Runs with PET-OMat-S+D3(BJ) in UPET 0.3.1 determine at which biaxial strain in the (11-20) plane the volume per atom of ZnS (wurtzite) comes to 19.12 Å³, within 0.04 Å³. Only the settings -3, -2, -1 and 0 % are accessible to the calculations.

We start at 0 % and obtain 19.48 Å³.

Because stretching a crystal usually gives it more volume, a value that is too high points to the next setting, -1 %. It gives 19.25 Å³.

The last two runs, joined by a straight line, point to about -1.6 %. The nearest setting, -2 %, gives 19.05 Å³.

No available setting reaches the target of 19.12 Å³ within tolerance. The results for the neighbouring settings -2 % and -1 % bracket it, but neither is close enough. The closest is -2 %, with 19.05 Å³, and a straight line between the two results reaches the target at about -1.6 %.